In this protocol the strain along [0001] under uniaxial stress is varied until the density of SiGe2Sn (R3m), calculated with PBE in VASP 6.6.1, matches 4.68 g/cm³ within 0.01 g/cm³. Within the present set of calculations, the setting can take only the values -1.6, -0.8, 0, +0.8 and +1.6 %, and values in between are not accessible.

Starting at 0 %, we obtain 4.70 g/cm³. As the current result is too high and stretching a crystal usually lowers its density, the search continues on the side this indicates, with +0.8 %. That run gives 4.68 g/cm³. The target of 4.68 g/cm³ is thus met within the tolerance, which concludes the search.